The task is to find the share of F replaced by H at which MgZnF4 (P-42_1m) has a formation energy of -1.32 eV/atom, within 0.20 eV/atom. The runs use PET-MAD-S 1.6 in UPET. Only the following settings are available: 0, 12.5, 62.5, 75 and 100 %.

The search begins at 12.5 %, with a result of -2.86 eV/atom. A second run is needed to find the direction, since the value is too low. At 0 % it gives -3.24 eV/atom. The last two runs define a straight line. It hits the target near 63 %. The run at 62.5 %, the nearest setting, gives -1.23 eV/atom. That meets the tolerance, and the search stops after three runs.